This part of the data set asks at which biaxial strain in the (001) plane the volume per atom of ZrTiGe2 (Pmma) reaches 16.80 Å³, within 0.02 Å³. The answer comes from calculations with PBEsol in GPAW 26.7.0. Calculations exist at -2, -1, 0, +1 and +2 %. Settings in between were not run.

At 0 %, the first calculation gives 17.12 Å³. At this point the value is too high. The search continues on the side given by the fact that stretching a crystal usually gives it more volume, which leads to -2 % and a result of 16.81 Å³. This is within the tolerance, so the search ends at -2 % with 16.81 Å³, after two runs in total.